## Finding the pressure that gives CrAl3O6 (R3) a chosen lattice parameter a

Using PET-OMat-S in UPET 0.3.1, we look for the pressure at which CrAl3O6 (R3) has a lattice parameter a of 4.841 Å, give or take 0.002 Å. The workflow can run calculations only at 0, 1.5, 3 and 6 GPa.

The first run, at 0 GPa, gives 4.881 Å. So far the result is too high, and pressure usually shortens the lattice parameters. The search therefore moves to 1.5 GPa, on the side that corrects this, and obtains 4.871 Å. Fitting a straight line to the last two runs places the target at about 6.0 GPa. We take 6 GPa, the nearest available setting, which yields 4.842 Å. The run at 6 GPa gives 4.842 Å and so meets the target of 4.841 Å. In total we needed three runs.

The table below lists every run described above, in the order in which it was made.

| pressure (GPa) | a (Å) |
|---|---|
| 0 | 4.881 |
| 1.5 | 4.871 |
| 6 | 4.842 |